## A target bulk modulus among crystals of space group P-4m2 that contain arsenic

Which of 15 crystals of space group P-4m2 that contain arsenic has a bulk modulus of 51.20 GPa, within 3.00 GPa? The bulk modulus is calculated with PBE in VASP for one candidate at a time. For each candidate, earlier calculations give the mean nearest-neighbour distance shown in the table.

```json
[
  {"candidate": "AlBAs2", "mean nearest-neighbour distance (Å)": 2.237},
  {"candidate": "GaIn3Bi2As2", "mean nearest-neighbour distance (Å)": 2.740},
  {"candidate": "GaInAs2", "mean nearest-neighbour distance (Å)": 2.554},
  {"candidate": "Al2BiAs", "mean nearest-neighbour distance (Å)": 2.589},
  {"candidate": "Nb2AsPO10", "mean nearest-neighbour distance (Å)": 1.663},
  {"candidate": "Al2AsN", "mean nearest-neighbour distance (Å)": 2.099},
  {"candidate": "Ga3AlAs4", "mean nearest-neighbour distance (Å)": 2.485},
  {"candidate": "Al2AsP", "mean nearest-neighbour distance (Å)": 2.418},
  {"candidate": "Ga2AsN", "mean nearest-neighbour distance (Å)": 2.166},
  {"candidate": "Al3Sb2As", "mean nearest-neighbour distance (Å)": 2.607},
  {"candidate": "InTlAs2", "mean nearest-neighbour distance (Å)": 2.704},
  {"candidate": "B2AsN", "mean nearest-neighbour distance (Å)": 1.788},
  {"candidate": "GaAlAs2", "mean nearest-neighbour distance (Å)": 2.484},
  {"candidate": "Li2Zn2AsP", "mean nearest-neighbour distance (Å)": 2.522},
  {"candidate": "In2AsN", "mean nearest-neighbour distance (Å)": 2.360}
]
```

Since earlier results for crystals of space group P-4m2 that contain arsenic show a larger mean nearest-neighbour distance mostly going with a lower bulk modulus, the candidates are chosen accordingly.

First comes Li2Zn2AsP, with a bulk modulus of 58.55 GPa. Next, because the value is too high, comes Al2BiAs, whose mean nearest-neighbour distance of 2.589 Å is larger. Its result is 50.15 GPa. Since this is within the tolerance of the target value, this crystal is the one that was looked for, found after two runs.